At which strain along [001] under uniaxial stress does the mean nearest-neighbour distance of SnPb2S3 (I4/mmm) reach 2.8907 Å, within 0.0020 Å? We answer this with AM05+SOC calculations in VASP 6.6.1. The calculations are limited to a fixed set of settings, namely -1.5, -0.75, 0, +0.75 and +1.5 %.

The search begins at 0 %, with a result of 2.8854 Å.

So far the value is too low. Since stretching a crystal usually moves its atoms apart, the next run moves to the side that this points to, with +1.5 %, and gives 2.9010 Å.

A linear estimate through the two most recent results points to about +0.51 %. At +0.75 %, the nearest setting available, we get 2.8938 Å.

The search ends without a setting that meets the tolerance. The target of 2.8907 Å lies between the results for 0 % and +0.75 %, two neighbouring settings, but neither is close enough. The nearer of the two is +0.75 %, with 2.8938 Å, and a straight line between the two results reaches the target at about +0.47 %.

For reference, every run described above is collected in the following table, in the order it was carried out.

| strain (%) | mean nearest-neighbour distance (Å) |
|---|---|
| 0 | 2.8854 |
| 1.5 | 2.9010 |
| 0.75 | 2.8938 |